Tuning the transverse strain of BaSi2 (CdI2 type) by strain along [11-20] under uniaxial stress

The aim is to find the strain along [11-20] under uniaxial stress at which BaSi2 (CdI2 type) has a transverse strain of 0.20 % to within 0.04 %. Each run is an r2SCAN calculation in VASP. No settings other than -1.6, -0.8, +0.8 and +1.6 % can be run.

We start at +1.6 % and obtain −0.43 %. Because a crystal that is stretched in one direction usually shrinks across it, a value that is too low points to +0.8 % as the next setting. That run gives −0.22 %. The last two runs, joined by a straight line, point to about −0.80 %. At −0.8 %, the nearest setting available, the result is 0.23 %. This meets the target within the tolerance, which ends the search.